## TiAlIrRu (P4mm): minimum optical phonon frequency controlled by pressure

The minimum optical phonon frequency of TiAlIrRu (P4mm) is to be brought to 156 cm⁻¹, within 1 cm⁻¹, by varying the pressure. Each run is a PET-OMat-S+D3(BJ) calculation in UPET 0.3.1. Runs are possible only at the following settings: 0, 3, 6 and 9 GPa.

The search starts at 0 GPa, which gives 147 cm⁻¹. An extreme setting was tried first, and its value is too low. The search therefore moves to the remaining side, starting with 3 GPa, which yields 150 cm⁻¹.

A straight line through the last two runs reaches the target at about 9.0 GPa. The nearest available setting is 9 GPa, which gives 157 cm⁻¹. This matches the target of 156 cm⁻¹ within the tolerance, so the search ends after three runs.